Search over the biaxial strain in the (001) plane for a target volume per atom of LaNbO4 (I4_1/a)

This search looked for the biaxial strain in the (001) plane that gave LaNbO4 (I4_1/a) a volume per atom of 14.27 Å³, within 0.05 Å³. The volume per atom was calculated with MACE-MPA-0, using MACE 0.3.16. For this question, the available settings were -3, -1.5, 0, +1.5 and +3 %, and each run used one of these values.

The search began at 0 %, with a result of 14.53 Å³.

At this point the value was too high. From physics, stretching a crystal usually gives it more volume. Following this, −1.5 % was run next and gave 14.30 Å³. This result was close enough to the target of 14.27 Å³, and the search was stopped after two runs.